Share of Sn replaced by Ge and the formation energy of MgSn3O4 (single layer)

For MgSn3O4 (single layer), the aim is a formation energy of -1.424 eV/atom within 0.008 eV/atom, reached by varying the share of Sn replaced by Ge. The runs use PBEsol in SIESTA. Runs can be carried out at 0, 33.3, 66.7 and 100 %, and at no other setting.

A first calculation at 0 % yields -1.487 eV/atom. The value from the first run, made at the end of the available range, is too low. The search accordingly moves to the settings that remain on one side, beginning with 66.7 %, which gives -1.385 eV/atom. A straight line through the last two runs reaches the target at about 41 %. The nearest available setting is 33.3 %, which gives -1.429 eV/atom. The target of -1.424 eV/atom is thereby met within the tolerance, and the search ends after three runs.